# Searching among crystals of two elements for a target c-axis Drude plasma energy

The search covers 12 crystals of two elements, looking for a c-axis Drude plasma energy of 4.25 eV within 0.20 eV. I calculated the c-axis Drude plasma energy for one candidate at a time, with PBEsol in Quantum ESPRESSO. We already have the Fermi velocity of each candidate from previous calculations. They are:

| candidate | structure | mean Fermi velocity (×10⁵ m/s) |
|---|---|---|
| YSi2 | R-3m | 5.6 |
| TiGa | P4/mmm | 4.3 |
| NiMo2 | P-3m1 | 3.8 |
| TiW2 | CdI2 type | 3.8 |
| AlRu | CsCl type | 5.7 |
| NiCu3 | R-3m | 5.4 |
| PtRu | WC type | 3.7 |
| NiRu | P4/nmm | 3.5 |
| NbB2 | P6/mmm | 8.3 |
| Ba2N | R-3m | 2.8 |
| Nb2Ge | CdI2 type | 5.0 |
| MoN | WC type | 6.4 |

A helpful pattern from earlier work on crystals of two elements is that those with a higher Fermi velocity mostly have a higher c-axis Drude plasma energy. We can use that to decide which candidate to try.

The search begins with NbB2. Its c-axis Drude plasma energy is 8.74 eV. The result is above the target. I therefore moved to a crystal with a lower Fermi velocity, namely NiCu3 (5.4 ×10⁵ m/s), which gives 5.96 eV. That is too high, so the next candidate should have a lower Fermi velocity: TiGa, with a Fermi velocity of 4.3 ×10⁵ m/s. It gives 4.35 eV. This crystal is the answer, since its result is within the tolerance of the target.